The goal is a volume per atom of 13.71 Å³ for CoRu5Mo2 (Amm2), within 0.03 Å³, by adjusting the biaxial strain in the (010) plane. The runs below were done with PBE in VASP 6.6.1. Of all the settings one might want, only -1, 0, +1 and +2 % can actually be computed.

The first calculation is at +2 % and yields 14.19 Å³. The value so far is too high. Since stretching a crystal usually gives it more volume, the next setting to try is 0 %, which gives 13.82 Å³. Fitting a straight line to the last two runs gives roughly -0.6 %. Taking the nearest available setting, -1 %, the result is 13.65 Å³. No setting hits the target. The target of 13.71 Å³ lies between the results for -1 % and 0 %, which are neighbouring settings, but neither result is within tolerance. The closest is -1 %, with 13.65 Å³. A straight line between the two results reaches the target at about -0.6 %.